The task: find the pressure that gives ZrRu (CsCl type) a mean nearest-neighbour distance of 2.827 Å, within 0.002 Å. We use PBE in CP2K. Only the settings 0, 2, 4, 6 and 8 GPa are available for a run, and the search stays within them.

We start at 0 GPa and obtain 2.841 Å. So far the value is too high. We know that pressure usually brings the atoms closer together. This points to 2 GPa as the next setting, and it yields 2.831 Å. We continue in the same direction to 4 GPa, since the last step did not go far enough. The result is 2.821 Å. Since 2.827 Å falls between the results of the adjacent settings 2 GPa and 4 GPa, and both lie outside the tolerance, no setting succeeds. The nearest is 2 GPa with 2.831 Å. A linear estimate puts the target at roughly 2.8 GPa.

The table lists each of these runs in turn, from first to last.

```
pressure (GPa)  mean nearest-neighbour distance (Å)
0                                             2.841
2                                             2.831
4                                             2.821
```